We search 12 crystals of space group P4/mmm for a formation energy of −0.4960 eV/atom, within 0.0800 eV/atom. The calculations use PBE in GPAW. One candidate is done at a time. Below is the mean nearest-neighbour distance for each candidate, taken from earlier calculations.

```
candidate,mean nearest-neighbour distance (Å)
CaMgTi2P4,2.6115
HfNbC2,2.2784
NaBiS2,2.7769
Al4CuRu,2.5438
TiTaCN,2.1835
Ca2CuBiO4,2.2603
Ba2NbBiO6,2.2653
Sr2AgCBr,2.6398
NaInO,2.3022
Ba2VMoO6,2.1730
TiCd2SiO6,1.9845
InTlSeS,2.9121
```

The choice rests on earlier results for crystals of space group P4/mmm. In these, the mean nearest-neighbour distance and the formation energy mostly rise together.

Start with Ba2VMoO6. Result: −2.5037 eV/atom.

Since the result is too low, the next candidate has a larger mean nearest-neighbour distance. This is InTlSeS, with 2.9121 Å. Its result: −0.3190 eV/atom.

Linear estimate from the last two results: a mean nearest-neighbour distance of about 2.8522 Å. The nearest remaining candidate is NaBiS2 (2.7769 Å). Result: −0.6661 eV/atom.

The search ends without a match. The results so far and the search rule place the wanted mean nearest-neighbour distance between 2.7769 Å and 2.9121 Å. No untried candidate has a mean nearest-neighbour distance in that range. The closest result was that of NaBiS2, at −0.6661 eV/atom.